# Finding the biaxial strain in its plane that gives GeSnSe4 (single layer) a chosen band gap

This section looks for the biaxial strain in its plane at which GeSnSe4 (single layer) has a band gap of 0.333 eV. A deviation of 0.008 eV is allowed. The calculations use PBE in VASP. Runs are possible only at the following settings: -1.2, 0, +1.2 and +2.4 %.

A first run is made at 0 %. It gives 0.273 eV. The result is below the target. With only one run, the direction is not yet known. A second run at −1.2 % gives 0.213 eV. A straight line through the last two runs reaches the target at about +1.2 %. The nearest available setting is +1.2 %. It gives 0.328 eV. The target of 0.333 eV is met within the tolerance. The search took three runs.

The table below lists all runs described above, in the order they were made.

| strain (%) | band gap (eV) |
|---|---|
| 0 | 0.273 |
| −1.2 | 0.213 |
| 1.2 | 0.328 |